# Isotopically pure lattice thermal conductivity at 300 K target across crystals of space group R3m

Which of 10 crystals of space group R3m has an isotopically pure lattice thermal conductivity at 300 K of 18 W/(m K), within 1 W/(m K)? Candidates are calculated one by one with PBEsol in the unnamed plane-wave code.

Earlier calculations supply transverse speed of sound for all candidates, listed below.

| candidate | transverse speed of sound (km/s) |
|---|---|
| Mg2Cd2TeS3 | 2.0 |
| SnPb3Te2Se2 | 1.9 |
| In5Sb4As | 1.9 |
| Ge11Pb3 | 2.1 |
| Ge11Sn3 | 2.6 |
| MgPb3Te2Se2 | 1.8 |
| AlGaIn2Sb4 | 2.1 |
| Zn5TeSeS3 | 2.5 |
| Al3GaInSb5 | 2.4 |
| Al3GaInAs5 | 2.9 |

Among crystals of space group R3m, earlier results link a higher transverse speed of sound to a higher isotopically pure lattice thermal conductivity at 300 K in most cases. The search uses this to pick the next candidate.

First candidate: Zn5TeSeS3. Isotopically pure lattice thermal conductivity at 300 K: 9 W/(m K). The result is below target, so Al3GaInAs5, with a higher transverse speed of sound of 2.9 km/s, is next. It gives 19 W/(m K). The result is close enough to 18 W/(m K), so this crystal is the one. Search finished.